We look for a band gap of 7.32 eV, to within 0.30 eV, among 12 crystals of four elements, calculating the candidates one by one with PBE+D3(BJ) in CP2K. We took the crystal structures as relaxed beforehand with r2SCAN. For every candidate we already know the mean atomic mass, given in the following table.

\begin{tabular}{lrr}
\hline
candidate & structure & mean atomic mass (u) \\
\hline
AlBiAsP & P3m1 & 85.46 \\
Sr2H3Se6N & P-62m & 55.51 \\
Cd3Hg2Se2S3 & R3m & 99.25 \\
AlGaInSb3 & Cc & 96.13 \\
Cs2NaAlF6 & Fm-3m & 42.98 \\
SiGeSn2Te8 & Pmmm & 113.24 \\
K2NaAlF6 & Fm-3m & 24.22 \\
AlInAsP & P3m1 & 61.92 \\
Sr2MgSi2O7 & P-42\_1m & 30.64 \\
Ga3In4AsP6 & Cm & 66.37 \\
SiGeSn2S8 & Pmmm & 49.55 \\
MgCd2HgSe4 & Cm & 95.70 \\
\hline
\end{tabular}

For crystals of four elements, earlier results suggest that the band gap is mostly smaller where the mean atomic mass is higher. We let this guide the search.

Cd3Hg2Se2S3 goes first, with a band gap of 0.00 eV.

Too low, so we move to a lower mean atomic mass and try K2NaAlF6 (24.22 u). Its result is 7.33 eV.

The value agrees with the target within the tolerance, and the search is complete after two runs.